At which isotropic strain does the band gap of ZnO (wurtzite) come to 0.88 eV, within 0.01 eV? This is determined below with LDA in the unnamed code. The settings considered here are restricted to -3, -2.4, -1.8, -1.2, -0.6 and 0 %.

An initial run is made at -1.2 % and results in 0.86 eV.

As the value lies below the target and one run alone does not indicate the trend, -1.8 % is tried next, giving 0.89 eV. This lies within the tolerance, and the search was concluded after two runs.